Using r2SCAN in VASP, we look for the biaxial strain in the (001) plane that brings the density of ZrN (rock salt) to 6.96 g/cm³, within 0.02 g/cm³. The runs can only be made at the following settings: -1.2, 0, +1.2 and +2.4 %.

The search begins with a run at 0 %, which gives 7.24 g/cm³. At this point the value is too high. It is known that stretching a crystal usually lowers its density, so the search moves to +1.2 %. The result there is 7.10 g/cm³. The last two runs define a straight line, which crosses the target at about +2.4 %. At +2.4 %, the nearest available setting, the result is 6.97 g/cm³. That is close enough to 6.96 g/cm³, and no further runs are needed.